**Determination of the biaxial strain in the (0001) plane that sets the minimum optical phonon frequency of TiSiC2 (R3m)**

The task is to find the biaxial strain in the (0001) plane at which the minimum optical phonon frequency of TiSiC2 (R3m) reaches 157.8 cm⁻¹, within 1.0 cm⁻¹. This is determined by calculations with PBEsol in the unnamed code. Settings other than -2, -1, 0, +1 and +2 % cannot be run.

Run 1 at 0 % gives 164.3 cm⁻¹. The value is too high, and the direction of change is not yet known, so a second run is made at −2 %, giving 151.8 cm⁻¹.

The linear estimate is −1.0 %. The next run is therefore at −1 %, and it gives 158.3 cm⁻¹. The deviation from the target is within the tolerance, which ends the search.